### Finding a crystal with a given mean nearest-neighbour distance among crystals that contain lead

This search runs through 10 crystals that contain lead, one calculation at a time, until one has a mean nearest-neighbour distance of 3.08 Å, within 0.03 Å. All calculations use PBEsol in GPAW.

The mean atomic mass needs no new calculation, since it is known for every candidate. Here it is.

| candidate | structure | mean atomic mass (u) |
|---|---|---|
| MnCu2PbS4 | I-42m | 64.7 |
| HfNb2Pb3O9 | Cmmm | 75.3 |
| Si5Ge6Pb | Cm | 65.3 |
| Zr3HfPb8 | Cm | 175.8 |
| SnPb2TeSe2 | Imm2 | 136.4 |
| Ta3Nb3Pb2 | R32 | 154.5 |
| GePb6C5 | Pmm2 | 114.7 |
| Cs2SnPbBr5Cl | Amm2 | 102.7 |
| Ca3PbO | Pm-3m | 68.7 |
| PbO | rock salt | 111.6 |

In earlier results for crystals that contain lead, the mean atomic mass and the mean nearest-neighbour distance have mostly risen together, so that a higher mean atomic mass meant a larger mean nearest-neighbour distance. The search follows this trend.

We start with SnPb2TeSe2. Its mean nearest-neighbour distance is 3.02 Å. This is too low, so the next candidate should have a higher mean atomic mass: Ta3Nb3Pb2, with 154.5 u. It gives 2.73 Å. The result for Ta3Nb3Pb2 moved away from the target, against the rule of thumb, so the mean atomic mass is not all that counts. The search goes on. To bring the value up toward the target, we take Zr3HfPb8, with a higher mean atomic mass of 175.8 u. Its result is 3.06 Å. The target of 3.08 Å has now been reached closely enough, and this crystal ends the search after three runs.